This search goes through 14 crystals that contain lanthanum looking for a degree of spin polarisation near the Fermi level of 84 % (tolerance 4 %). Each candidate is calculated on its own, using r2SCAN in VASP. The crystal structures were relaxed beforehand with PBEsol.

We already have the mean atomic mass for all candidates, listed here:

| candidate | structure | mean atomic mass (u) |
|---|---|---|
| La2TiFeSe6 | Fm-3m | 85.54 |
| LaMn2Si2 | I4/mmm | 60.99 |
| LaCoO3 | Imma | 49.17 |
| LaYFe2O6 | I-42m | 43.55 |
| LaTi2FeO6 | I-42m | 38.65 |
| La2NiSiO6 | P4/mmm | 46.06 |
| La2TiCoO6 | Fm-3m | 48.06 |
| La2AlFeSe6 | Fm-3m | 83.45 |
| CaLaCo2O6 | Fm-3m | 39.28 |
| La2NiO4 | I4/mmm | 57.22 |
| LaNi5 | P6/mmm | 72.06 |
| LaGdSi4 | I-4m2 | 68.08 |
| LaMnSi | P4/nmm | 73.98 |
| LaGdRu4Si4 | Cmmm | 81.28 |

The choice is guided by earlier results for crystals that contain lanthanum, where a higher mean atomic mass mostly came with a lower degree of spin polarisation near the Fermi level.

The first run is LaYFe2O6, giving 37 %. That falls short. Trying a lower mean atomic mass with LaTi2FeO6 (38.65 u) gives 85 %. This is the crystal we were looking for, found after two runs.